Identification of a crystal with a given electron affinity among sheets that contain chlorine

Among 13 sheets that contain chlorine, one with an electron affinity of 5.397 eV, within 0.100 eV, was sought. The electron affinity was calculated for one candidate at a time with the unnamed plane-wave code at the PBE+D3(BJ) level.

The candidates are listed below together with their mean nearest-neighbour distance, taken from earlier calculations.

| candidate | form | mean nearest-neighbour distance (Å) |
|---|---|---|
| AlCl3 | 2 layers | 2.3317 |
| Zr2TiSnN4Cl4 | 2 layers | 2.2015 |
| LuYCl6 | 3 layers | 2.6012 |
| PdPtCl4 | 2 layers | 2.3124 |
| Re3Se4Cl | single layer | 2.4786 |
| MgCl2 | parallel, Cl over Mg | 2.5061 |
| MgCdCl4 | 2 layers | 2.5434 |
| NiCl2 | single layer | 2.3890 |
| CdCl2 | 3 layers | 2.4918 |
| CuCl2 | 3 layers | 2.2825 |
| LiBiBr2Cl2 | 2 layers | 2.6639 |
| NaNbCl6 | 2 layers | 2.4157 |
| GaTeCl | 3 layers | 2.3529 |

The selection is guided by earlier results for sheets that contain chlorine, in which a larger mean nearest-neighbour distance mostly went with a smaller electron affinity.

For CdCl2, calculated first, the result was 4.627 eV.

The value falls short of the target. Accordingly, NaNbCl6, whose mean nearest-neighbour distance is smaller at 2.4157 Å, was calculated next and yielded 5.355 eV.

The target of 5.397 eV is thus met within the tolerance, and the search is concluded after two runs.